# Finding the biaxial strain in the (010) plane that gives MgZn2O3 (Cm) a chosen minimum direct gap

Our task is to find the biaxial strain in the (010) plane at which MgZn2O3 (Cm) has a minimum direct gap of 1.32 eV, within 0.01 eV. Calculations with PBE, run in ABINIT 10.8.3, will answer it. The choice is restricted to -1, 0, +1 and +2 %, since these are the only settings at which a run can be made.

We begin at +2 % and obtain 1.28 eV. Starting at an end of the range gave a value that was too low. That leaves a single direction to search in, and the next choice is 0 %. It yields 1.41 eV. By a straight-line estimate from the two latest runs, we need about +1.4 %. The closest setting is +1 %, which gives 1.35 eV. The search ends without a match. Of the two neighbouring settings +1 % and +2 %, whose results enclose 1.32 eV, +1 % comes closest with 1.35 eV, though still outside the tolerance. If we draw a straight line between the two results, it meets the target at about +1.4 %.